**Finding the strain along [010] under uniaxial stress that gives GeSe (Pnma) its desired band gap**

At which strain along [010] under uniaxial stress does the band gap of GeSe (Pnma) reach 0.729 eV, within 0.005 eV? Calculations with PBEsol in VASP 6.6.1 are used to answer this question. The geometries were not optimised in these calculations but taken from an earlier relaxation with r2SCAN+rVV10. Calculations are available only at the following settings: -1, -0.5, 0, +0.5 and +1 %.

Starting at 0 % gives a value of 0.757 eV. The result is too high. To learn which way the value moves, a second calculation is made at −0.5 %, which returns 0.731 eV. This meets the target within the tolerance, and two runs were needed in all.